### The density of NbVCN (R3m) as a function of biaxial strain in the (0001) plane: search for the target value

Sought is the biaxial strain in the (0001) plane at which NbVCN (R3m) has a density of 7.12 g/cm³, within 0.01 g/cm³. Calculations with r2SCAN in VASP 6.6.1 are used. Results can be obtained at -2.4, -1.6, -0.8 and 0 % and at no intermediate or additional settings.

At 0 %, a value of 7.05 g/cm³ is obtained. It is known that stretching a crystal usually lowers its density. With the current value too low, -0.8 % was therefore chosen next, and 7.12 g/cm³ was obtained. This result lies within the tolerance of the target value, so no further runs were made.